Screening crystals that contain arsenic by bulk modulus

Which of 9 crystals that contain arsenic has a bulk modulus of 51 GPa, within 4 GPa? The bulk modulus is calculated with GFN1-xTB in tblite, one candidate at a time. Known values of the mean nearest-neighbour distance, from earlier calculations:

| candidate | mean nearest-neighbour distance (Å) |
|---|---|
| Al6AsP5 (P31m) | 2.3962 |
| BAs (rock salt) | 2.2568 |
| B4SbAs2P (P-42m) | 2.0424 |
| In3AsP2 (Cmc2_1) | 2.5893 |
| Al3As2P (Cm) | 2.3862 |
| AlGa7SbAs5P2 (Pm) | 2.4638 |
| AlGa4As5 (R3m) | 2.4727 |
| In3TlAs4 (P3m1) | 2.6385 |
| Al5Ga3As4P4 (Cm) | 2.4228 |

For crystals that contain arsenic, earlier results link a larger mean nearest-neighbour distance to a lower bulk modulus in most cases, which helps pick the next candidate.

In3AsP2 comes first. Its bulk modulus is 63 GPa.

Too high. Next comes In3TlAs4, with a larger mean nearest-neighbour distance of 2.6385 Å. Result: 49 GPa.

A match. Search finished after two runs.